# Tuning the minimum direct gap of Bi2Te2S (single layer) through the strain along a shortest lattice vector under uniaxial stress

The question is at which strain along a shortest lattice vector under uniaxial stress the minimum direct gap of Bi2Te2S (single layer) reaches 0.983 eV, within 0.010 eV. It is answered by PBE calculations in CP2K. No settings other than 0, +1.2, +2.4 and +3.6 % are accessible for the runs.

The first run is made at +1.2 %, and 1.161 eV is obtained. The value is too high. Since the direction is not yet known, +2.4 % is tried next, and 1.073 eV is obtained. About +3.6 % is obtained as a linear estimate from the last two runs. +3.6 % is the nearest setting available, and 0.979 eV is found there. With this, the target of 0.983 eV is met within the tolerance, and the search is ended.